Finding the biaxial strain in the (11-20) plane that gives Al2PN (P3m1) a chosen volume per atom

The aim here is to find the biaxial strain in the (11-20) plane at which the volume per atom of Al2PN (P3m1) reaches 15.28 Å³, to within 0.03 Å³. This was done with calculations using PET-OMAD-S in UPET 0.3.1. It should be said that runs could only be carried out at -2, -1, 0, +1 and +2 %, and no intermediate settings were considered.

I started at 0 %, which gives 14.95 Å³.

It is known that stretching a crystal usually gives it more volume. As the result up to this point was too low, this pointed towards +2 %, which gave 15.29 Å³.

This is within the tolerance, so the search ended here.

Interpolation between the runs places exactly 15.28 Å³ at about +1.94 %.